**Searching crystals that contain aluminium for a target formation energy**

Using PET-OMat-S+D3(BJ) in UPET 0.3.1, we calculated the formation energy for one candidate at a time in order to find which of 10 crystals that contain aluminium reaches -1.567 eV/atom within 0.050 eV/atom. For each candidate the mean atomic mass is already available, and the values are listed below.

| candidate | mean atomic mass (u) |
|---|---|
| Al2GaIn3P6 (P3m1) | 54 |
| ScAl3N4 (P3m1) | 23 |
| AlIn2N3 (R3) | 50 |
| AlGa2In2P5 (R3m) | 55 |
| Al3Ga2InSb6 (Pm) | 89 |
| GdScAlN3 (Imm2) | 45 |
| YAlInN3 (C2/m) | 45 |
| AlInS3 (R3c) | 48 |
| Sc2AlN3 (R3) | 26 |
| AlGa2SbAs2 (I-4m2) | 73 |

In previous work on crystals that contain aluminium, crystals with a higher mean atomic mass were found for the most part to have a higher formation energy. This observation informed the order in which candidates were examined. The first candidate, Al2GaIn3P6, gave a formation energy of -0.322 eV/atom. To lower the value, a candidate with a lower mean atomic mass was selected. ScAl3N4, with 23 u, gave -1.543 eV/atom. As the value lies within the tolerance, this is the crystal sought, found after two runs.